**Searching crystals of space group Pc for a chosen formation energy**

This entry searches 9 crystals of space group Pc for a formation energy of -2.33 eV/atom. A deviation of 0.08 eV/atom is accepted. Each candidate is calculated in turn with r2SCAN in GPAW. Earlier calculations give the mean nearest-neighbour distance of each candidate. The table lists these values.

\begin{tabular}{lr}
\hline
candidate & mean nearest-neighbour distance (Å) \\
\hline
Na2ZnSiO4 & 1.8415 \\
Li2ZnSnS4 & 2.3664 \\
Na2MgSiO4 & 1.8416 \\
HfTa2NbV2C4 & 2.1402 \\
TaNbW2Si6Ge2 & 2.6411 \\
Li2MgSnS4 & 2.4129 \\
TaNbP2 & 2.5334 \\
Zn2SiGeSb4 & 2.6006 \\
TaNbN2 & 2.2109 \\
\hline
\end{tabular}

This search draws on earlier results for crystals of space group Pc. In those, the formation energy was mostly higher when the mean nearest-neighbour distance was larger. The next candidate is chosen accordingly. For TaNbP2, the first candidate, the formation energy is -1.07 eV/atom. The target is lower. Hence HfTa2NbV2C4 is tried, whose mean nearest-neighbour distance is smaller at 2.1402 Å. Its value is -0.66 eV/atom. The calculation for HfTa2NbV2C4 did not bring the target closer. Clearly the mean nearest-neighbour distance does not decide alone. The search continues. We are above the target, so a crystal with a smaller mean nearest-neighbour distance comes next. For Na2ZnSiO4, with 1.8415 Å, the value is -2.31 eV/atom. The crystal matches the target within the tolerance. No further candidates are needed.